Among 17 crystals of space group C2, I looked for one with a mean nearest-neighbour distance of 1.61 Å to within 0.04 Å. The calculations were done with PET-OMat-S in UPET, one candidate at a time. The table below gives the known mean atomic mass of each candidate.

| candidate | mean atomic mass (u) |
|---|---|
| LiAg3Pt2H4 | 72.5 |
| In2SeS2 | 74.5 |
| PdPt5Si3 | 129.6 |
| ZrTiNb4N6 | 49.6 |
| HfCoNiSi2 | 70.5 |
| NbW2CN2 | 83.4 |
| GaAlAs2 | 61.6 |
| Ti2TaVSi6Ge2 | 53.4 |
| Li4VSbO6 | 24.7 |
| Fe3RuN | 56.5 |
| Cu3SbTe2S2 | 79.0 |
| SiO2 | 20.0 |
| Cd2CuAg3I8 | 116.2 |
| Au9HgSn2 | 184.2 |
| K2Hg3Ge2S8 | 72.1 |
| Zn7Cu3 | 64.8 |
| SiGe3O8 | 31.2 |

In earlier results for crystals of space group C2, the ones with a higher mean atomic mass were mostly also the ones with a larger mean nearest-neighbour distance, and that guided the order of the search.

The first candidate was HfCoNiSi2, with a mean nearest-neighbour distance of 2.37 Å.

Too high, so the search moved to a lower mean atomic mass. The next candidate, Li4VSbO6 with 24.7 u, gave 2.05 Å.

The value is too high, so the next choice was SiO2, whose mean atomic mass is lower at 20.0 u. It came out at 1.63 Å.

That matches the target of 1.61 Å within the tolerance, so this is the crystal I was looking for. It took three runs to find it.